Question: which of 14 crystals of three elements reaches a density of 5.5 g/cm³, within 0.1 g/cm³? I answer it one calculation at a time, with PBE in VASP 6.6.1.

Known mean atomic mass for all candidates:

| candidate | structure | mean atomic mass (u) |
|---|---|---|
| Zr2HfSi2 | P-3m1 | 83.4 |
| Al3BiO | P4/mmm | 61.2 |
| MgSnN | P4_2/mmc | 52.3 |
| Sm2RhB2 | P6/mmm | 85.0 |
| AlB2As3 | P6_3mc | 45.6 |
| Hf3WSi2 | P-4m2 | 129.2 |
| Ga3InAs4 | Amm2 | 78.0 |
| K3TaO3 | P4mm | 49.5 |
| Ca2Ge3N | P-6m2 | 52.0 |
| GeSnSe3 | P6/mmm | 85.7 |
| SnPbO2 | Pm | 89.5 |
| ScAl3As4 | Pm-3m | 53.2 |
| HfGa2As2 | P6mm | 93.6 |
| Nb2PdSe4 | Pmma | 86.9 |

For crystals of three elements, I know from earlier results that the density is mostly higher when the mean atomic mass is higher. I pick candidates accordingly. I start with HfGa2As2. Its density comes out at 7.7 g/cm³. The result is above the target, so the next pick has a lower mean atomic mass. That is Ga3InAs4, with 78.0 u, and it gives 5.1 g/cm³. A linear estimate gives a mean atomic mass of about 80.4 u. Among the remaining candidates, Zr2HfSi2 is closest with 83.4 u. It gives 5.5 g/cm³. This crystal fits, which ends the search.